This entry searches 13 crystals of three elements for a maximum zone-centre phonon frequency without LO shift of 138.60 cm⁻¹. A deviation of 30.00 cm⁻¹ is accepted. Each candidate is calculated in turn with MACE-MPA-0+D3(BJ) in MACE.

For each candidate, the mean atomic mass is known in advance:

<table>
<tr><th>candidate</th><th>structure</th><th>mean atomic mass (u)</th></tr>
<tr><td>Hf3Se2S4</td><td>Cm</td><td>91.29</td></tr>
<tr><td>SnPbI6</td><td>R3</td><td>135.91</td></tr>
<tr><td>BeCd3O4</td><td>P3m1</td><td>51.28</td></tr>
<tr><td>Zn5SnS6</td><td>P3m1</td><td>53.16</td></tr>
<tr><td>MgGeN2</td><td>R-3m</td><td>31.24</td></tr>
<tr><td>NaCoO2</td><td>R-3m</td><td>28.48</td></tr>
<tr><td>Al7Sb3As4</td><td>R3m</td><td>60.99</td></tr>
<tr><td>GaInS2</td><td>P3m1</td><td>62.17</td></tr>
<tr><td>LiAgCl2</td><td>R-3m</td><td>46.43</td></tr>
<tr><td>GaIn3Se4</td><td>Pm</td><td>91.26</td></tr>
<tr><td>Hf3Si3N8</td><td>C2</td><td>52.27</td></tr>
<tr><td>LiBiO3</td><td>R-3c</td><td>52.78</td></tr>
<tr><td>AlGaSe3</td><td>Pmn2_1</td><td>66.72</td></tr>
</table>

This search draws on earlier results for crystals of three elements. In those, the maximum zone-centre phonon frequency without LO shift was mostly lower when the mean atomic mass was higher. The next candidate is chosen accordingly.

The search starts with BeCd3O4. The result is 918.17 cm⁻¹. This is above the target. The next candidate should have a higher mean atomic mass. The choice is SnPbI6 (135.91 u), which gives 150.07 cm⁻¹. The crystal matches the target within the tolerance. No further candidates are needed.